## GaAl3As4 (P-43m): determination of the share of Al replaced by B required for a specified volume per atom

The aim is to establish, by PBEsol calculations in VASP, the share of Al replaced by B at which the volume per atom of GaAl3As4 (P-43m) equals 15.8 Å³ to within 0.4 Å³. Runs are limited to 0, 33.3, 66.7 and 100 %, and no intermediate settings are available.

Starting at 0 %, the value obtained is 22.9 Å³. Because the first setting was at the edge of the range and its value was too high, the remaining settings all lie in one direction. 66.7 % follows and returns 17.9 Å³. A straight line through the last two runs suggests 95 %. The nearest setting that can be used is 100 %, giving 15.7 Å³. That is close enough to the target, and the search stops at this point.